Candidates come from a set of 9 crystals that contain scandium, and MACE-MPA-0 calculations in MACE give the volume per atom of each in turn until one reaches 17.96 Å³, within 0.10 Å³.

Below, each candidate appears with its known mean atomic mass.

```
candidate          mean atomic mass (u)
ScZnAuC2 (P-4m2)                     66
Sc2AlInN4 (Pmm2)                     36
Y2Sc5N7 (Immm)                       36
ScAlN2 (Pna2_1)                      25
LuScIn2O6 (P-3m1)                    55
ScTaO4 (I4_1md)                      48
YScAl2O6 (P4/mmm)                    28
YScNb2O8 (P1)                        37
ScPt5 (P6/mmm)                      170
```

The search draws on earlier results for crystals that contain scandium, which show that a higher mean atomic mass mostly comes with a larger volume per atom. For the first candidate, YScAl2O6, the calculation yields a volume per atom of 9.91 Å³. Too low, so we turn to ScPt5, whose mean atomic mass of 170 u is higher. It gives 17.90 Å³. This crystal matches the target of 17.96 Å³, so no further candidate is needed.